### Finding the strain along [110] under uniaxial stress that gives ZrTiO4 (I-4m2) a chosen volume per atom

Using LDA in VASP, we determine the strain along [110] under uniaxial stress at which ZrTiO4 (I-4m2) attains a volume per atom of 12.524 Å³, to within 0.004 Å³. We compute this quantity only at -2.4, -1.2, 0, +1.2 and +2.4 %.

The search begins at -2.4 %, which yields 12.478 Å³.

So far the value is too low. The known trend that stretching a crystal usually gives it more volume points toward 0 %, and the run there produces 12.524 Å³. This result lies within the tolerance, and the search ends.